## ReWS4 (P2_1/m): setting the lattice parameter b by pressure

This brief seeks the pressure that brings the lattice parameter b of ReWS4 (P2_1/m) to 3.1561 Å within 0.0009 Å, using rev-vdW-DF2 in VASP. Calculations are restricted to 0, 1, 2 and 3 GPa, with no values in between.

First run: 3.1736 Å at 0 GPa. So far the value is too high. It is known that pressure usually shortens the lattice parameters. Accordingly, 2 GPa is tried next and gives 3.1618 Å. The straight line through the two most recent runs meets the target at about 3.0 GPa. At 3 GPa, the nearest setting, the result is 3.1559 Å. That meets the target of 3.1561 Å within the tolerance, and the search stops after three runs.